# Search over strain along [1-100] under uniaxial stress for a chosen minimum direct gap of Ga2SeS (P3m1)

A minimum direct gap of 0.82 eV, within 0.01 eV, is targeted for Ga2SeS (P3m1) by varying the strain along [1-100] under uniaxial stress. All runs were made in GPAW 26.7.0 with PBE+D3(BJ). Runs can only be performed at the following settings: 0, +1, +2 and +3 %.

At 0 %, a value of 1.00 eV is obtained.

+2 % was taken next, giving 0.82 eV. This follows because the first run, made at an extreme setting, was too high, so only settings on one side were left.

The target of 0.82 eV is thus met within tolerance, and the search stops here.